Task: find the share of S replaced by Se at which InS (R-3m) has a volume per atom of 27.023 Å³ (tolerance 0.090 Å³). Calculations are run with rev-vdW-DF2 in VASP. No settings other than 0, 12.5, 62.5, 87.5 and 100 % can be run.

Run 1, at 0 %: 26.780 Å³.

12.5 % was chosen next, because the first run, made at one end of the range, had given a value that was too low and left settings on only one side. It gave 27.207 Å³.

No setting meets the tolerance. The target of 27.023 Å³ lies between the results for 0 % and 12.5 %, which are neighbouring settings, but neither result is close enough. The closest is 12.5 %, with 27.207 Å³. A straight line between the two results reaches the target at about 7 %.